This search concerns Bi4Te3S3 (Cm). We want its volume per atom to come to 29.45 Å³, within 0.03 Å³, by choosing the biaxial strain in the (100) plane. Each setting is calculated with PBE+D3(BJ) in VASP 6.6.1. Only a fixed set of settings is available. These are 0, +0.8, +1.6 and +2.4 %.

The first run is at +1.6 %. It gives 29.65 Å³. So far the result is too high. Since stretching a crystal usually gives it more volume, we move to +0.8 %. The result is 29.46 Å³. This value is close enough to the target. No further runs are needed.